Goal: find the biaxial strain in the (010) plane that gives VSbBr8 (P2) a band gap of 0.213 eV, to within 0.004 eV. Method: PBE+D3(BJ) in VASP 6.6.1. Runs are possible only at -4.5, -3, -1.5 and 0 %.

At -3 %, the first run gives 0.186 eV. This is too low. One run does not show which way to go. So a second run is made at 0 %. It gives 0.243 eV.

The linear estimate from the last two runs is about -1.6 %. We take -1.5 %, the closest available setting. The result is 0.214 eV. That is close enough to 0.213 eV. We stop here.